Finding the biaxial strain in the (010) plane that gives ZnCd2Cl6 (C2/m) the wanted mean nearest-neighbour distance

At which biaxial strain in the (010) plane does the mean nearest-neighbour distance of ZnCd2Cl6 (C2/m) reach 2.552 Å, within 0.001 Å? I ran PBE+D3(BJ) calculations in Quantum ESPRESSO to find out. Calculations were possible at -0.8, 0, +0.8 and +1.6 %, and at no other settings.

Starting at +0.8 % gives 2.556 Å. The value so far is too high. Since stretching a crystal usually moves its atoms apart, the next run goes to 0 %, which gives 2.552 Å. Good enough. The search ends here, after two runs in total.